### Looking for the biaxial strain in the (0001) plane that gives YGaN2 (P3m1) the wanted volume per atom

At which biaxial strain in the (0001) plane does the volume per atom of YGaN2 (P3m1) come to 14.494 Å³, give or take 0.020 Å³? We answer this with PBEsol runs in Quantum ESPRESSO. The available settings are limited to -3, -2, -1 and 0 %, and the answer must be sought among these.

At 0 % the first run comes out at 14.614 Å³. With the value too high and knowing that stretching a crystal usually gives it more volume, we step over to -2 %. That run gives 14.348 Å³. The linear estimate says about -0.9 %. We ran the nearest available setting, -1 %, and got 14.488 Å³. This falls within the tolerance of the target, and the search ends after three runs.